### Tuning the volume per atom of Ti4Ni3P8 (P-4m2) by biaxial strain in the (001) plane

We search for the biaxial strain in the (001) plane that brings the volume per atom of Ti4Ni3P8 (P-4m2) to 13.322 Å³. The tolerance is 0.020 Å³. All runs use PET-OMat-S in UPET. Runs are possible only at -2.4, -1.6, -0.8 and 0 %.

We start at 0 %. The result is 13.550 Å³. The value so far is too high. We know that stretching a crystal usually gives it more volume. This points to -1.6 % as the next setting. It gives 13.322 Å³. This is within the tolerance of the target, 13.322 Å³. The search ends here, after two runs.